We now ask which of 13 crystals that contain aluminium has a Debye temperature of 591.12 K, within 10.00 K, calculating the Debye temperature for one candidate at a time with PET-OMat-S in UPET. Each candidate's volume per atom is already available from earlier calculations, and the table below sets these values out.

```
candidate	volume per atom (Å³)
Al4AsP2N (Pm)	18.456
Al2Ga2InP5 (I-4m2)	21.904
Al3Ga2In3As2P6 (P1)	23.497
TaAlNiRu (P4mm)	14.227
Al3Sb2As (I-4m2)	27.880
ScAl2GaN4 (R3m)	9.541
AlSnAsSe (P4/mmm)	22.895
NbCrAlC (P6_3mc)	13.102
NbAlBi (Cc)	22.164
Al2GaAs2N (P3m1)	19.326
AlFe5Si4 (P4/mmm)	10.688
Al5Sb2As2P (Cm)	25.404
Al3SbAsP (Imm2)	24.636
```

Since earlier results for crystals that contain aluminium mostly pair a larger volume per atom with a lower Debye temperature, we can use the volume per atom to steer the search among these candidates.

1. The first candidate is Al3SbAsP, and the calculation gives a Debye temperature of 363.90 K.
2. As the last result is too low, we pick Al4AsP2N, whose volume per atom of 18.456 Å³ is smaller, and find 500.18 K.
3. A straight line through the last two results puts the target at a volume per atom of about 14.332 Å³. Of the crystals left, TaAlNiRu comes nearest, with 14.227 Å³, and it gives 324.93 K.
4. Against the rule of thumb, the result for TaAlNiRu moved away from the target, so the volume per atom alone does not settle the matter. We proceed with the next step. Since the value is too low, the search turns to a smaller volume per atom, choosing ScAl2GaN4 (9.541 Å³). It gives 827.41 K.
5. The straight line through the two most recent results reaches the target at a volume per atom of about 11.745 Å³. Choosing the nearest remaining crystal, AlFe5Si4 with 10.688 Å³, we find 662.21 K.
6. A linear estimate from the last two results places the target near a volume per atom of 11.182 Å³. Among those left, NbCrAlC comes closest with 13.102 Å³, and the calculation gives 593.95 K.

Since this is within the tolerance of the target, this crystal is the one we were looking for.